# Finding the thickness of a hydrogen-capped film with (110) faces at which SiC (zinc blende) reaches the wanted band gap

The question here is at which thickness of a hydrogen-capped film with (110) faces the band gap of SiC (zinc blende) reaches 1.377 eV, within 0.050 eV. I answered it with AM05 calculations in SIESTA 5.4.2. I should mention that the geometries were relaxed with PBEsol before these calculations were done. Keep in mind that we can run it at 6.2, 10.8, 15.4 and 20 Å, and at no other setting.

The first setting tried was 10.8 Å, and it gave 1.680 eV.

That is too high, and from one run alone it isn't clear which way to go, so the second run was at 6.2 Å. It gave 2.380 eV.

That step went the wrong way, so the next run was at 20 Å, on the other side. It gave 1.401 eV.

That meets the target within the tolerance, so there was no need to go further. In all, the search used three runs.